Using SIESTA at the optB88-vdW level, we search for the pressure at which the mean nearest-neighbour distance of YGaIn2N4 (Pm) equals 2.094 Å within 0.002 Å. The set of settings at which runs were possible comprises 0, 1.5, 3 and 6 GPa and no others.

We begin at 0 GPa, which gives 2.104 Å. The value obtained so far is too high. Since pressure usually brings the atoms closer together, the next run used 3 GPa, which gave 2.087 Å. A linear estimate from the last two runs gives about 1.8 GPa. The nearest setting that can be used is 1.5 GPa, yielding 2.095 Å. This falls within the tolerance, and the search is accordingly concluded.